## Matching a required maximum zone-centre phonon frequency without LO shift within crystals that contain lead

Which of 8 crystals that contain lead has a maximum zone-centre phonon frequency without LO shift of 223 cm⁻¹ within 20 cm⁻¹? Candidates are calculated one at a time with PBEsol in VASP 6.6.1. The candidates and their known mean atomic mass values are as follows.

```
candidate     structure  mean atomic mass (u)
SnPb4Te5         I4/mmm                   159
Hf3PbB            Pm-3m                   151
MgPbSeS             R3m                    86
ZnPbSe2           P-4m2                   108
Ba2HfPbO6          I4/m                    76
Si3PbC4            Pmm2                    42
SrTiSnPbO6         P4mm                    56
GePb        zinc blende                   140
```

Among crystals that contain lead, mean atomic mass and maximum zone-centre phonon frequency without LO shift mostly move in opposite directions in earlier results: a higher mean atomic mass goes with a lower maximum zone-centre phonon frequency without LO shift. The search uses this. SnPb4Te5 is calculated first. Its maximum zone-centre phonon frequency without LO shift is 113 cm⁻¹. The result is below the target, so the next candidate has a lower mean atomic mass: GePb, at 140 u. It gives 180 cm⁻¹. The last value is too low. Moving to a lower mean atomic mass, the next candidate is ZnPbSe2, with 108 u. It gives 180 cm⁻¹. To raise the value, a crystal with a lower mean atomic mass is taken: MgPbSeS, at 86 u. Its result is 232 cm⁻¹. This crystal satisfies the requirement, so no further candidates are checked. Total: four runs.